The question was at which thickness of a film with (110) faces the electron affinity of InP (zinc blende) reaches 4.06 eV, to within 0.03 eV. I've tried to answer it with PBEsol calculations in Quantum ESPRESSO 7.5. The structures had already been relaxed with PBE before any of these calculations. The calculations can only be run at 4.2, 8.4, 12.6 and 16.9 Å.

A first calculation at 12.6 Å came out at 4.24 eV. Too high, then, though from one point there's no telling which way to go. I therefore did a second run at 8.4 Å, which came out at 4.06 eV. That falls within the tolerance, so no further runs were needed.